Among 11 films that contain germanium, one with an ionisation energy of 6.01 eV, within 0.09 eV, is to be found. Candidates are calculated one by one with r2SCAN in VASP. The structures were not relaxed with the same method: that step was done earlier with PBE.

The table below lists the band gap for each candidate, taken from earlier calculations.

| candidate | crystal structure | film | band gap (eV) |
|---|---|---|---|
| MgGeO3(001) | C2/m | 11.9 Å | 3.150 |
| SiGeO4(001) | P2_1/c | 9.4 Å | 3.221 |
| Ge3TeSeS(010) | Cm | 4.0 Å | 1.106 |
| Si2Ge3Sn(11-20) | P3m1 | 4.1 Å, H-capped | 2.225 |
| Ge5S2O8(001) | – | 9 Å, S at the surface | 1.889 |
| Si4GeC3(010) | Cm | 8.1 Å | 0.690 |
| GeSe2(010) | Fdd2 | 22.1 Å | 1.365 |
| ZrGeO4(100) | Cmmm | 13.2 Å | 1.538 |
| Ge2TeS(010) | Cm | 4.0 Å | 1.232 |
| Ge6P2N4O3(110) | – | 9 Å, P at the surface | 0.716 |
| ZnGeAs2(110) | I-42d | 10.2 Å | 0.616 |

For films that contain germanium, earlier results suggest that the ionisation energy tends to be higher when the band gap is larger. We let this guide the search. The first candidate is Ge3TeSeS(010), and its ionisation energy comes out as 5.24 eV. Too low. We therefore choose ZrGeO4(100), whose band gap is larger (1.538 eV), and find 8.11 eV. Drawing a straight line through the last two points, we expect the target near a band gap of 1.222 eV. The closest remaining candidate is Ge2TeS(010), at 1.232 eV, which yields 5.21 eV. The linear estimate from the last two results is a band gap of about 1.316 eV. We take GeSe2(010), whose band gap of 1.365 eV is nearest, and obtain 6.02 eV. Since this crystal meets the target, the search is finished after four runs.